A search of crystals of space group R3m for a given mean nearest-neighbour distance

We seek, among 12 crystals of space group R3m, a crystal whose mean nearest-neighbour distance is 1.87 Å to within 0.03 Å. Each candidate is calculated in turn using PBE in Quantum ESPRESSO. The table lists the known mean atomic mass of every candidate.

| candidate | mean atomic mass (u) |
|---|---|
| TiAlN2 | 26 |
| NbVPC | 47 |
| ScTaPd2Si2 | 82 |
| HgPbBiAs | 173 |
| In5Sb4N | 108 |
| ZnGeN2 | 42 |
| BaTiO3 | 47 |
| BaHfCCl | 91 |
| Li2Co3NiO8 | 27 |
| V3RuO6 | 35 |
| NaNbS3 | 42 |
| HfWSiC | 101 |

Among crystals of space group R3m, a higher mean atomic mass mostly goes with a larger mean nearest-neighbour distance, according to earlier results. The search uses this rule.

Start with BaTiO3. The result is 2.05 Å. This result is too high. A crystal with a lower mean atomic mass is tried next. That is Li2Co3NiO8, with a mean atomic mass of 27 u. It gives 1.88 Å. The search therefore ends with this crystal.